This search looks for the share of As replaced by P that gives BAs (wurtzite) a maximum zone-centre vibration frequency of 817.65 cm⁻¹, within 5.00 cm⁻¹. Each run is a calculation with r2SCAN in the unnamed code. Runs were possible at a fixed set of values, namely 0, 25, 50, 75 and 100 %.

The first run, at 75 %, gives 790.82 cm⁻¹. The result lies below the target. A second run, at 50 %, is needed to find the direction. It yields 772.59 cm⁻¹.

The change went the wrong way. The next run reverses course to 100 %. It returns 815.39 cm⁻¹. That is within the tolerance, so the search ends here.